At what biaxial strain in the (001) plane does the density of ThNi2Ge2 (I4/mmm) reach 9.801 g/cm³, to within 0.010 g/cm³? Calculations with r2SCAN in the unnamed code answer the question. The choice is limited, as the calculations can be carried out only at -0.75, 0, +0.75 and +1.5 %.

The opening run is made at -0.75 % and returns 9.878 g/cm³. At this point the value is too high. It is well established that stretching a crystal usually lowers its density, so +0.75 % is the sensible next step. It gives 9.727 g/cm³.

If the last two results are joined by a straight line, the target lies at about +0.01 %. The nearest setting available, 0 %, gives 9.804 g/cm³. That lies within the tolerance, and no further runs are needed.